Target density for ZrVC2 (R-3m): scan of strain along [11-20] under uniaxial stress

At which strain along [11-20] under uniaxial stress does the density of ZrVC2 (R-3m) reach 6.705 g/cm³ within 0.006 g/cm³? Determined by calculations with LDA in SIESTA 5.4.2. Calculations can be run at -3.6, -2.4, -1.2 and 0 % and at no other settings.

Run 1 at 0 %: 6.574 g/cm³. As stretching a crystal usually lowers its density, a value that is too low points to -1.2 %. That run gives 6.617 g/cm³. The last two runs, joined by a straight line, put the target near -3.7 %. At -3.6 %, the closest setting available: 6.704 g/cm³. That matches 6.705 g/cm³ within tolerance, and the search stops here, after three runs.